Finding the pressure that gives Al3Ga4InSb8 (R3m) the lattice parameter a we want

We now use VASP and PBEsol to find out at what pressure the lattice parameter a of Al3Ga4InSb8 (R3m) comes to 4.32 Å, allowing a tolerance of 0.01 Å. Runs are possible at 0, 1, 2 and 4 GPa, and at no other settings in between or beyond these.

Our first calculation is at 0 GPa. The result is 4.38 Å. So far the value is too high. Since pressure usually shortens the lattice parameters, the next setting to try is 1 GPa, which gives 4.35 Å. If we draw a straight line through the last two results, it meets the target at roughly 2.0 GPa. We therefore run at 2 GPa, the closest available setting, and get 4.32 Å. That falls within the tolerance, and the search is complete.